To find which of 9 crystals of space group P321 has a formation energy of −1.3897 eV/atom within 0.0200 eV/atom, I calculated the formation energy for one candidate at a time with PET-OMAD-S in UPET. Here are the mean nearest-neighbour distances of the candidates, taken from calculations done before:

| candidate | mean nearest-neighbour distance (Å) |
|---|---|
| K3Sb2Cl9 | 2.7130 |
| Hf3W3C2N4 | 2.1994 |
| Ta3NbV2N6 | 2.0516 |
| Cs3Sb2Cl9 | 2.8247 |
| Rb3Sb2Cl9 | 2.7578 |
| TaNbN2 | 2.0802 |
| Ta3Nb2VN6 | 2.0357 |
| Zn3Cu7Au2 | 2.5847 |
| TaVN2 | 2.0031 |

A rule of thumb from earlier work on crystals of space group P321: where the mean nearest-neighbour distance is larger, the formation energy is mostly lower. This guides the choice here.

1. First up is Zn3Cu7Au2, with a formation energy of −0.0580 eV/atom.
2. Too high. A larger mean nearest-neighbour distance should help, so Cs3Sb2Cl9 is next, with a mean nearest-neighbour distance of 2.8247 Å, and it gives −1.4725 eV/atom.
3. Drawing a straight line through the last two points, the target sits near a mean nearest-neighbour distance of 2.8107 Å. The closest remaining crystal is Rb3Sb2Cl9, at 2.7578 Å, which gives −1.4171 eV/atom.
4. A linear estimate from the last two results suggests a mean nearest-neighbour distance of about 2.7247 Å. Among those left, K3Sb2Cl9 is closest with 2.7130 Å. Its result is −1.3897 eV/atom.

So this crystal is the one, found after four runs.